Screening crystals that contain magnesium by band gap

We calculate the band gap of 9 crystals that contain magnesium one by one with G0W0@HSE06 in VASP until one reaches 5.661 eV within 0.200 eV. Before these calculations, the crystal structures are relaxed with r2SCAN. The table below lists the known mean atomic mass of every candidate.

```
candidate	structure	mean atomic mass (u)
MgSnPbSe3	P3m1	98
MgZnSe2	R3m	62
MgS	P6_3mc	28
MgAl2O4	R3m	20
MgTe	NiAs type	76
MgTiO3	R3c	24
MgIn2Se4	I-42m	81
MgTe	zinc blende	76
MgHfN2	P3m1	58
```

For crystals that contain magnesium, earlier results link a higher mean atomic mass to a mostly smaller band gap, and the search relies on this link.

The first candidate is MgTe (zinc blende), and its band gap comes out as 4.096 eV.

We continue with MgHfN2, whose mean atomic mass is lower at 58 u, because the last result is too low. This yields 3.811 eV.

The result for MgHfN2 moves away from the target, against the rule of thumb, so the mean atomic mass does not decide the matter on its own. To bring the result up, we take a crystal with a lower mean atomic mass, namely MgTiO3 at 24 u. Its result is 5.949 eV.

The last two results, joined by a straight line, point to a mean atomic mass of about 29 u. Among the candidates left, MgS with 28 u is nearest, and its result is 5.567 eV.

This crystal is the one the search looks for, so it ends here.